This page records a search among 12 crystals of two elements for a Fermi velocity of 9.21 ×10⁵ m/s (tolerance 0.30 ×10⁵ m/s). Calculations were done one by one with PBE in GPAW. The table below gives the volume per atom of each candidate, taken from earlier calculations.

```
candidate     structure  volume per atom (Å³)
TaRh3        Cu3Au type                 14.81
NiB                Cmcm                  8.09
VC              WC type                  9.39
Li3In             Fm-3m                 18.35
Rh2Ir         CdI2 type                 14.24
AlSb               Pmmn                 23.68
ZrZn3        Cu3Au type                 16.78
Pd3Ge        Cu3Au type                 15.19
Ga2Au      antifluorite                 19.95
Na3Sb              Pmm2                 28.90
InBi               R-3m                 30.06
Ni2Mo            I4/mmm                 12.45
```

In earlier results for crystals of two elements, the Fermi velocity is mostly higher when the volume per atom is larger. This trend guides the choice. I started with Pd3Ge, which gives 2.50 ×10⁵ m/s. Since the result is below the target, I picked InBi, with a larger volume per atom of 30.06 Å³. Its result is 10.67 ×10⁵ m/s. From a linear estimate over the last two runs, the volume per atom should be about 27.40 Å³. The closest remaining candidate is Na3Sb at 28.90 Å³, which gives 6.47 ×10⁵ m/s. After three runs, the search ends without a match. Going by the results so far and the rule I used to pick candidates, the crystal I am after should have a volume per atom between 28.90 Å³ and 30.06 Å³, but none of the untried candidates falls in that range. The closest I got was InBi, at 10.67 ×10⁵ m/s.